The biaxial strain in the (0001) plane at which the density of SrCaCd4Sb4 (P-3m1) reaches 5.85 g/cm³ within 0.01 g/cm³ is sought. It is determined by MACE-MPA-0 calculations with MACE. The settings available for runs are limited to -1, -0.5, 0, +0.5 and +1 %.

At 0 %, a value of 5.79 g/cm³ is obtained.

It is known that stretching a crystal usually lowers its density. With the current value too low, −0.5 % was therefore chosen next, and 5.82 g/cm³ was obtained.

A straight line through the last two runs reaches the target at about −1.00 %. The nearest available setting is −1 %, which gives 5.86 g/cm³.

This is within the tolerance, and the search ends.